At which strain along [0001] under uniaxial stress does the volume per atom of Hf5CN4 (R-3m) reach 11.40 Å³, within 0.01 Å³? I ran PBEsol calculations in VASP 6.6.1 to find out. For this check, the available settings are -2, -1, 0, +1 and +2 %, so the answer has to come from one of those.

Starting at 0 % gives 11.51 Å³. The value so far is too high. Since stretching a crystal usually gives it more volume, the next run goes to −1 %, which gives 11.46 Å³. The last two runs, joined by a straight line, hit the target at roughly −2.2 %. −2 % is the nearest setting I can use, and it gives 11.40 Å³. Close enough to the target of 11.40 Å³. Done after three runs.